# Exercise: the thickness of a film with (10-10) faces that gives MgAl2AgAu2 (P-3m1) a chosen mean nearest-neighbour distance

At what thickness of a film with (10-10) faces is the mean nearest-neighbour distance of MgAl2AgAu2 (P-3m1) equal to 2.65 Å, within 0.01 Å? We answer with PBEsol runs in VASP. We may compute the crystal at 3.9, 7.8, 11.6 and 15.5 Å and at no other setting.

We begin at 11.6 Å and obtain 2.63 Å.
One run below the target fixes no direction, so a second is made at 3.9 Å, giving 2.59 Å.
Moving this way made things worse. A run at 15.5 Å, on the other side, gives 2.65 Å.
The result meets the target 2.65 Å within the tolerance, so no further run is needed.